## Finding the biaxial strain in the (001) plane that gives NbC (rock salt) the product of resistivity and mean free path we want

I searched for the biaxial strain in the (001) plane at which the product of resistivity and mean free path of NbC (rock salt) is 6.973 ×10⁻¹⁶ Ω m², give or take 0.010 ×10⁻¹⁶ Ω m², using PBEsol in Quantum ESPRESSO. For the setting itself, the options are limited to -1.6, -0.8, 0, +0.8 and +1.6 %.

Starting at -0.8 %, the calculation gave 7.045 ×10⁻¹⁶ Ω m². The value was above the target, so I added a run at +0.8 % to see the direction. That gave 7.167 ×10⁻¹⁶ Ω m².

A linear estimate from the last two runs gives about -1.74 %. Running at -1.6 %, the nearest setting available, gave 6.969 ×10⁻¹⁶ Ω m². This lands close enough to the target of 6.973 ×10⁻¹⁶ Ω m², and the search ended after three runs.